In this example, the strain along [010] under uniaxial stress is sought at which the mean nearest-neighbour distance of AlGaAsP (Pm) reaches 2.3764 Å, within 0.0010 Å. The question is answered by calculations with PBEsol in VASP. Calculations can be run only at the following settings: -4.5, -3, -1.5 and 0 %.

To begin with, a calculation is made at 0 %. It gives 2.3919 Å.

The result obtained so far is too high. This can be corrected by using the fact that stretching a crystal usually moves its atoms apart. On that basis −1.5 % is chosen, giving 2.3848 Å.

The next setting is found with a straight line through the last two runs, which meets the target at about −3.3 %. At −3 %, the nearest setting available, a value of 2.3765 Å is obtained.

With 2.3765 Å at −3 %, the target of 2.3764 Å is met, after three runs in total.